### Picking a crystal by its formation energy: a look at crystals of space group C222

Here the goal is a formation energy of -0.4594 eV/atom, to within 0.1000 eV/atom, and the candidates are 9 crystals of space group C222. Using r2SCAN in VASP, we calculate them one at a time.

The mean nearest-neighbour distance of every candidate is known from previous calculations. Here they are:

| candidate | mean nearest-neighbour distance (Å) |
|---|---|
| CoNiSn8 | 2.683 |
| ZrHfSn2S8 | 2.521 |
| Zr2HfTiS8 | 2.469 |
| TiSi2O6 | 1.636 |
| HfSi2GeO8 | 1.814 |
| HfVMo2O8 | 1.977 |
| TiGe2O6 | 1.757 |
| HfNb3O8 | 2.020 |
| Ge5Pb3 | 2.750 |

For crystals of space group C222, earlier results show that mean nearest-neighbour distance and formation energy tend to rise together: a larger mean nearest-neighbour distance mostly means a higher formation energy. We use this to pick the next candidate.

The search begins with Zr2HfTiS8, giving -1.6050 eV/atom. That is too low, so the next pick has a larger mean nearest-neighbour distance: Ge5Pb3, at 2.750 Å. It gives 0.2972 eV/atom. The last two results, joined by a straight line, reach the target at a mean nearest-neighbour distance of about 2.638 Å. Among the remaining crystals, CoNiSn8 is nearest with 2.683 Å, giving 0.0306 eV/atom. Drawing a straight line through the last two points suggests a mean nearest-neighbour distance of roughly 2.560 Å. The nearest remaining candidate is ZrHfSn2S8 (2.521 Å), which gives -0.9774 eV/atom. The trail ends here without a match. The pattern in the data points to a mean nearest-neighbour distance somewhere between 2.521 Å and 2.683 Å, but no candidate that is still untested lies in that range. Of the crystals we did try, CoNiSn8 came nearest, with 0.0306 eV/atom.